Calculations with PET-OMat-S in UPET 0.3.1 are used to find the share of Ga replaced by In at which the lattice parameter b of AlGa3SbP3 (Pmm2) comes to 4.195 Å, within 0.010 Å. For this question the available settings are 0, 16.7, 66.7, 83.3 and 100 %. No other values can be computed.

The result of the first run, at 83.3 %, is 4.178 Å. This is too low. With only one run, the direction is not yet known, so a second run is made at 66.7 %. It gives 4.129 Å. The result moved further from the target, so the next setting is 100 %, on the other side. It gives 4.226 Å. Neither of the adjacent settings 83.3 % and 100 % gives a result within the tolerance, although the target of 4.195 Å lies between them. The nearer one is 83.3 %, with 4.178 Å. If the result varied linearly between them, the target would be reached at about 89 %.

All runs from the preceding steps appear in the table below, kept in the order in which they were made.

```
share replaced (%)  b (Å)
83.3                4.178
66.7                4.129
100                 4.226
```